## Searching crystals of three elements for a chosen mean nearest-neighbour distance

So here's the problem: of 10 crystals of three elements, which one has a mean nearest-neighbour distance of 2.9906 Å, to within 0.0300 Å? We'll compute the mean nearest-neighbour distance one candidate at a time, with PBEsol in VASP. For each candidate the mean atomic mass is already available, as listed below.

```
candidate,structure,mean atomic mass (u)
Ba2SnTe4,I4/mmm,129.11
ZrHf3S8,P-42m,73.60
Al6As5P,Cm,47.29
Ca3La3Sn2,Pmmm,96.80
ZnSeO4,F-43m,34.72
Hf3TiSe8,Cmmm,101.26
Cs3As2Cl9,P-3m1,61.97
Sr3Cd2O5,Immm,56.77
HfNiGe,half-Heusler,103.27
MgCd3Te4,Cm,108.99
```

We can lean on what is known for crystals of three elements. There, those with a higher mean atomic mass have mostly shown a larger mean nearest-neighbour distance, and this guides the choice.

1. The first candidate is ZrHf3S8, which gives 2.5041 Å.
2. We're under the target, so the next candidate should have a higher mean atomic mass. MgCd3Te4 has 108.99 u, and it comes out at 2.8001 Å.
3. Since that's too low, we look for a higher mean atomic mass. For Ba2SnTe4 the mean atomic mass is 129.11 u, and the result is 3.0028 Å.

That is within the tolerance, so this crystal is the one we were looking for, found after three runs.